Among 10 crystals of space group Pmmm, we look for one whose density is 9.073 g/cm³, allowing 0.200 g/cm³. Each candidate's density is calculated in turn using SevenNet-0 in SevenNet 0.13.0.

The table below gives the mean atomic mass of each candidate, which is already known.

\begin{tabular}{lr}
\hline
candidate & mean atomic mass (u) \\
\hline
Cs2CdPbBr5Cl & 102.0 \\
Zr2SiSnO8 & 38.1 \\
HfNb3O8 & 48.8 \\
HfSnO4 & 60.2 \\
ZrSiGeSnO8 & 36.6 \\
TiTaCo2Rh2Ru2 & 94.3 \\
BaSrHfNbO6 & 59.2 \\
MnInNiRh & 82.8 \\
MnFeCoNi5 & 57.9 \\
FeCoPdIr & 103.4 \\
\hline
\end{tabular}

Among crystals of space group Pmmm, a higher mean atomic mass has mostly gone together with a higher density in earlier results. This trend, which we apply only within crystals of space group Pmmm, guides our choice.

1. Beginning with MnFeCoNi5, we find a density of 8.655 g/cm³.
2. The result is too low, so we pick HfSnO4, which has a higher mean atomic mass of 60.2 u. Its calculation gives 7.913 g/cm³.
3. This goes against the rule of thumb, since HfSnO4 lands further from the target. Other things than the mean atomic mass matter too, and the search carries on. Since the result is below the target, we turn to a crystal with a higher mean atomic mass, namely MnInNiRh (82.8 u). It gives 9.189 g/cm³.

We have therefore found the crystal in question and can stop here.